For InAs (zinc blende), a maximum zone-centre phonon frequency without LO shift of 209.2 cm⁻¹ is wanted, within 0.4 cm⁻¹. The biaxial strain in the (111) plane that gives it is found from PBEsol calculations in GPAW 26.7.0. No settings other than -1.2, 0, +1.2 and +2.4 % can be used for the runs.

First, 0 % is tried. It gives 210.2 cm⁻¹. The value is too high. Which way to go cannot be told from one run. A second run at +1.2 % gives 208.9 cm⁻¹. This is within the tolerance, and the search ends. If the runs are interpolated, 209.2 cm⁻¹ is reached at about +0.92 %.